The goal is a minimum optical phonon frequency of 73 cm⁻¹, within 3 cm⁻¹. The candidates are 10 crystals of space group I-4m2. We compute them one by one using PBE in VASP.

The table below lists the mean nearest-neighbour distance for each candidate. These values come from earlier calculations.

| candidate | mean nearest-neighbour distance (Å) |
|---|---|
| ZrSiO4 | 1.85 |
| Cd3Hg2Te4Se | 2.82 |
| SnBi | 3.21 |
| HfSiO4 | 1.84 |
| LuTaO4 | 2.02 |
| Mg3Se2S | 2.54 |
| In5Sb3As2 | 2.77 |
| In3AsP2 | 2.60 |
| LaNbSi2O8 | 1.76 |
| Be4CdSe5 | 2.30 |

For crystals of space group I-4m2, a larger mean nearest-neighbour distance mostly goes with a lower minimum optical phonon frequency. That is what earlier results show. So it guides which candidate we pick.

Take HfSiO4 first. It gives 116 cm⁻¹. Too high. We move to Mg3Se2S, whose mean nearest-neighbour distance is larger at 2.54 Å. That gives 73 cm⁻¹. That is close enough to the target. This crystal is the one, and it took two runs to find.